In this example we have 9 crystals that contain silicon and want to find one whose effective electron mass is 0.547 mₑ, within 0.009 mₑ. The effective electron mass is calculated for one candidate at a time, using PBE+D3(BJ) in VASP. It is important to know that the atomic positions and cell shapes came from an earlier relaxation with PBEsol.

Before we start, it helps to look at what earlier calculations tell us. The following table gives the minimum direct gap for each candidate.

```
candidate  structure  minimum direct gap (eV)
ZnCdSiO4        Imma                      1.2
Si3GeO8         C2/m                      3.9
Ge2SiN4          R3m                      2.0
SiO2          C222_1                      5.6
Si3N4          I-43d                      4.3
Si3Ge3N8          C2                      3.0
SiO2              C2                      5.7
Si2GeO6         C222                      4.7
SnSiO4        C222_1                      3.1
```

Earlier work on crystals that contain silicon shows a trend that helps here, since a larger minimum direct gap tends to come with a larger effective electron mass. Following this trend, we can pick the next candidate more sensibly. A first calculation for SnSiO4 gives 0.533 mₑ. That falls short of the target, so we move to a larger minimum direct gap and calculate Si3GeO8 (3.9 eV). The result is 0.438 mₑ. The rule of thumb did not work for Si3GeO8, whose result lies further from the target. The minimum direct gap is evidently not the whole story, and we keep searching. To bring the value up toward the target, we pick a crystal with a larger minimum direct gap, namely SiO2 (C222_1) with 5.6 eV. It yields 0.551 mₑ. This crystal therefore meets the target of 0.547 mₑ within the tolerance, and the search stops after three runs.